Task: among 12 crystals of space group I-4m2, find one with a minimum direct gap of 0.42 eV, within 0.08 eV. Each candidate is calculated in turn with r2SCAN in VASP 6.6.1.

Earlier calculations give the mean nearest-neighbour distance of each candidate. The table lists them.

| candidate | mean nearest-neighbour distance (Å) |
|---|---|
| Al3Ga2In2P7 | 2.397 |
| Al3Ga2In2As7 | 2.487 |
| Al3Ga2In2Sb7 | 2.699 |
| AlIn2SbAs2 | 2.605 |
| KLiZnTe2 | 2.929 |
| Zn5SeS4 | 2.349 |
| Be4CdSe3S2 | 2.229 |
| In3AsP2 | 2.577 |
| SiGe9 | 2.444 |
| Al2AgAsSe2 | 2.466 |
| LiLaV2O7 | 1.906 |
| LaNbSi2O8 | 1.740 |

The rule for crystals of space group I-4m2 is simple. A larger mean nearest-neighbour distance mostly comes with a smaller minimum direct gap. So mean nearest-neighbour distance guides the search.

The calculation for SiGe9 comes first. It gives a minimum direct gap of 0.65 eV. This is too high, so we need a larger mean nearest-neighbour distance. In3AsP2 has 2.577 Å. Its result is 0.69 eV. The result for In3AsP2 moved away from the target. This goes against the rule of thumb. So the mean nearest-neighbour distance is not all that counts. The search goes on. To bring the result down, we pick a crystal with a larger mean nearest-neighbour distance, namely AlIn2SbAs2 at 2.605 Å. The calculation gives 0.45 eV. This is the crystal we were looking for.